The target is a formation energy of -0.815 eV/atom, within 0.100 eV/atom, among 16 crystals that contain zirconium. We evaluate the candidates singly with PBEsol in VASP 6.6.1.

Each candidate already has a calculated mean nearest-neighbour distance, shown in the table.

<table>
<tr><th>candidate</th><th>structure</th><th>mean nearest-neighbour distance (Å)</th></tr>
<tr><td>Zr4Ti4CdAg3</td><td>I4mm</td><td>2.827</td></tr>
<tr><td>ZrIn</td><td>Pnma</td><td>2.857</td></tr>
<tr><td>Zr2Hf2C3N</td><td>I4/mmm</td><td>2.304</td></tr>
<tr><td>Zr3Cu2Au2Pb2</td><td>Amm2</td><td>2.636</td></tr>
<tr><td>ZrHfCr2W2</td><td>Imm2</td><td>2.706</td></tr>
<tr><td>ZrAg5Sn2</td><td>Pmm2</td><td>2.909</td></tr>
<tr><td>Zr4HfAlN6</td><td>Pm</td><td>2.180</td></tr>
<tr><td>ZrHf4C5</td><td>R-3m</td><td>2.306</td></tr>
<tr><td>ZrHfGe2S8</td><td>P422</td><td>2.339</td></tr>
<tr><td>Zr2Hf2SiGe3O16</td><td>P-4m2</td><td>1.784</td></tr>
<tr><td>ZrHfV2O8</td><td>P422</td><td>1.883</td></tr>
<tr><td>Ba2ZrSnSe6</td><td>P4/mmm</td><td>2.826</td></tr>
<tr><td>Zr2AlBiTe2</td><td>P-4m2</td><td>2.942</td></tr>
<tr><td>Zr2GeSnO8</td><td>P-4m2</td><td>2.001</td></tr>
<tr><td>Zr3TaSi3Ge</td><td>Pmm2</td><td>2.670</td></tr>
<tr><td>Zr2Hf2CN3</td><td>C2/m</td><td>2.260</td></tr>
</table>

Earlier work on crystals that contain zirconium shows the formation energy mostly rising together with the mean nearest-neighbour distance, so candidates with a larger mean nearest-neighbour distance are expected to have a higher formation energy.

For ZrIn, the first candidate, we obtain a formation energy of -0.242 eV/atom. The result exceeds the target. We therefore pick Zr3Cu2Au2Pb2, whose mean nearest-neighbour distance is smaller at 2.636 Å, and obtain -0.219 eV/atom. Contrary to the rule of thumb, Zr3Cu2Au2Pb2 takes the value further from the target. The mean nearest-neighbour distance alone does not decide the outcome, and we continue. Since the value lies above the target, we choose a smaller mean nearest-neighbour distance and calculate ZrHfGe2S8 (2.339 Å), which gives -0.858 eV/atom. This crystal is the one the search looks for, so it ends here.